At which share of Ge replaced by Sn does the mean nearest-neighbour distance of GeO2 (rutile) come to 1.9313 Å, within 0.0030 Å? We answer this with optB88-vdW calculations in VASP 6.6.1. Calculations are available only at 0, 25, 50, 75 and 100 %.

At 100 %, the first calculation yields 2.0808 Å. At the extreme setting the first result was too high, which leaves settings on one side only. The next run, at 50 %, gave 1.9302 Å. This value falls within the tolerance, and no further runs are needed. Interpolation between the runs places the exact value of 1.9313 Å at about 50.4 %.